## The electron affinity of films that contain nitrogen: selecting a candidate with a desired value

Which of 9 films that contain nitrogen has an electron affinity of 1.72 eV, to within 0.10 eV? To answer this, the electron affinity is calculated with r2SCAN in VASP 6.6.1 for one candidate at a time. For each candidate, the band gap has been determined in earlier calculations. These values are collected below.

```
candidate        crystal structure    film  band gap (eV)
Ge3N4(0001)                 P6_3/m   7.7 Å           1.15
Al2GaInN4(010)                  Cm   6.5 Å           1.95
ScAlN2(010)                 Pna2_1  10.3 Å           3.03
Si3As3N(0001)               P6_3/m   5.7 Å           1.19
Li2CN2(100)                 I4/mmm   7.3 Å           4.09
AlIn2P2N(11-20)               P3m1   7.7 Å           1.19
Sc3Al2N5(100)                 C2/m  17.6 Å           1.18
GaAlN2(010)                     Cm   6.3 Å           2.74
Sc4InN5(110)                I4/mmm   4.5 Å           1.45
```

Earlier results for films that contain nitrogen show that those with a larger band gap mostly have a smaller electron affinity, and this guides the choice of candidates.

1. The first candidate is Li2CN2(100), for which the electron affinity comes out as 1.02 eV.
2. To raise the result, the search moves to a smaller band gap, selecting ScAlN2(010) (3.03 eV). The value obtained is 1.73 eV.

With this value, the crystal meets the target of 1.72 eV and the search is complete after two runs.